To find the shear strain between [001] and [100] at which YAlGaN3 (Cm) has a band gap of 3.63 eV (within 0.01 eV), I ran a series of HSE06@PBE calculations in GPAW 26.7.0. Structural relaxation was carried out separately, with PBEsol, prior to these calculations. The available settings are limited to 0, +1.5, +3 and +4.5 %, so the answer has to be taken from among these.

At +4.5 %, the calculation gives 3.55 eV. An extreme setting was used first, and the value it produced is too low. The remaining options are all on one side, so the next run is at +3 %, with the result 3.59 eV. A straight line through the last two runs reaches the target at about +1.5 %. The nearest available setting is +1.5 %, which gave 3.63 eV. This agrees with 3.63 eV within the tolerance, so no further runs are needed.

For reference, the table below lists all runs described above, in the order in which they were made.

```
strain (%),band gap (eV)
4.5,3.55
3,3.59
1.5,3.63
```